This section asks what strain along [100] under uniaxial stress brings the volume per atom of NbVO4 (Cmmm) to 10.562 Å³. A tolerance of 0.020 Å³ applies, and the calculations use PBEsol in VASP 6.6.1. Calculations are available only at -4.5, -3, -1.5 and 0 %.

The first setting tried is -4.5 %. It gives 10.528 Å³. So far the value is too low. The relevant fact is that stretching a crystal usually gives it more volume. Accordingly, -1.5 % is tried next. Its result is 10.678 Å³. The target is enclosed by the runs at -4.5 % and -1.5 %. The setting -3 % lies between these and is tried next. It yields 10.608 Å³. No available setting meets the target of 10.562 Å³. The results for -4.5 % and -3 % lie on either side of it. -4.5 % comes closest, at 10.528 Å³. Linear interpolation places the target near -3.9 %.

All runs discussed so far are collected in the following table, in the order of their execution.

```json
[
  {"strain (%)": -4.5, "volume per atom (Å³)": 10.528},
  {"strain (%)": -1.5, "volume per atom (Å³)": 10.678},
  {"strain (%)": -3, "volume per atom (Å³)": 10.608}
]
```